The question is which of 15 crystals of space group Cm has a minimum optical phonon frequency of 44 cm⁻¹, within 5 cm⁻¹. The minimum optical phonon frequency is calculated for one candidate at a time with PET-OMat-S in UPET 0.3.1.

The bulk modulus of each candidate, known from earlier calculations, is listed in the table below.

| candidate | bulk modulus (GPa) |
|---|---|
| ZrTi6C2N5 | 251.2 |
| SiSn11 | 36.1 |
| ZrTi7N4 | 190.9 |
| TaW3Si7Ge | 199.7 |
| Ni2SiGe | 147.2 |
| CoNi2PdSi8 | 145.4 |
| SiSnC | 101.7 |
| SiSnC8 | 260.7 |
| Hf2Ti3B2C3 | 210.3 |
| TiTaSiGe | 141.6 |
| MnCoPt2B2 | 156.1 |
| Ni5Pd3Si8 | 153.6 |
| Si9Sn | 78.5 |
| Zn2Pb3Se2S3 | 31.2 |
| Si5Ge8Sn3 | 58.9 |

Among crystals of space group Cm, a higher bulk modulus has mostly been found together with a higher minimum optical phonon frequency in earlier results. The choice of the next candidate was guided by this.

First, MnCoPt2B2 is tried, giving 97 cm⁻¹.

With the result above the target, Si5Ge8Sn3 is calculated next, as its bulk modulus of 58.9 GPa is lower. This yields 45 cm⁻¹.

The target of 44 cm⁻¹ is met within the tolerance, so this crystal is the one that was looked for.